The share of Se replaced by S is adjusted until the band gap of ZrSe2 (CdI2 type) lies within 0.007 eV of 0.309 eV. Each run uses LDA (VWN) as implemented in FLEUR. The geometries used here come from an earlier relaxation with HSE06+D3. Each calculation must use one of the settings 0, 25, 50, 75 and 100 %. Settings outside this list are not available.

The search begins at 100 %, which gives 0.865 eV. The first run was made at an extreme setting. Its result was too high. This left only the settings on one side as candidates. The next choice was 75 %, which gave 0.564 eV.

A straight line through the last two runs reaches the target at about 54 %. The nearest available setting is 50 %, which gives 0.329 eV. The target has not yet been reached in this direction. Continuing to 25 % gives 0.311 eV. This value is within the tolerance. The search ends after four runs.